### Selection of crystals of space group Pmmm by maximum zone-centre phonon frequency without LO shift

The task is to identify which of 12 crystals of space group Pmmm has a maximum zone-centre phonon frequency without LO shift of 253.0 cm⁻¹, within 2.0 cm⁻¹. The maximum zone-centre phonon frequency without LO shift is calculated for one candidate at a time with EAM in LAMMPS. The table below lists the volume per atom of each candidate, as known from earlier calculations.

```
candidate    volume per atom (Å³)
CoCuPdPt                   12.949
TiTaMo2                    16.552
Co3Pd                      12.255
Fe6Co5Pt                   11.415
CoNi4PdPt2                 12.174
NiAg2Pd                    15.130
Fe2CoNi3Pt2                11.659
CoNi8Pt3                   11.492
Fe3Ni5Pt4                  11.985
CoNiCuPt                   11.710
FeCoPd2                    13.245
Fe3Co2Ni7                  11.132
```

Within crystals of space group Pmmm, earlier results show a lower maximum zone-centre phonon frequency without LO shift for most of those with a larger volume per atom. This serves as a guide in choosing among the candidates. A first calculation, for NiAg2Pd, gives 209.6 cm⁻¹. With the result too low, a candidate with a smaller volume per atom is selected, namely CoCuPdPt at 12.949 Å³. It yields 253.5 cm⁻¹. This is the crystal in question, and no further candidates are examined.